This search targets a volume per atom of 26.75 Å³, within 0.01 Å³, for In7AsP6 (Imm2), varying the strain along [001] under uniaxial stress. All runs use GFN1-xTB in tblite. Runs can be performed at -1.5, -1, -0.5 and 0 %, and at no other setting.

The first run, at −1.5 %, gives 26.71 Å³.

It is known that stretching a crystal usually gives it more volume. As the value was too low, the search moved to −1 %, and the result was 26.75 Å³. This lies within the tolerance of the target value, and the search ends here.